Calculations with HSE06, done in the unnamed plane-wave code, are used to find the share of W replaced by Mo at which the maximum zone-centre vibration frequency of WO3 (P4/ncc) comes to 1108 cm⁻¹, within a tolerance of 2 cm⁻¹. For reference, the available settings are 0, 25, 50, 75 and 100 %, and no others.

A first run is made at 75 %. The result is 1085 cm⁻¹.
Since the result is too low and the direction is not yet known, the next run is at 100 %. It yields 1076 cm⁻¹.
A straight line through the last two runs reaches the target at about 11 %. The nearest available setting is 0 %, which gives 1109 cm⁻¹.
The result meets the target within the tolerance, which ends the search after three runs.